# Finding the biaxial strain in the (0001) plane that gives LaHg2 (P6/mmm) a chosen density

At which biaxial strain in the (0001) plane does the density of LaHg2 (P6/mmm) reach 11.141 g/cm³, to within 0.005 g/cm³? We answer this with PET-OMat-S calculations in UPET. The set of possible settings is limited to -3, -2, -1 and 0 %.

Our first run is at 0 %. It yields 11.044 g/cm³. The current result is too low. We know that stretching a crystal usually lowers its density, so we move to -1 %, and the value there is 11.095 g/cm³. From the last two runs, a linear estimate places the target at about -1.9 %. At -2 %, the nearest available setting, we obtain 11.125 g/cm³. A straight line through the two latest results hits the target at about -2.5 %. The closest setting is -3 %, with a result of 11.138 g/cm³. This is within the tolerance, so the search ends here.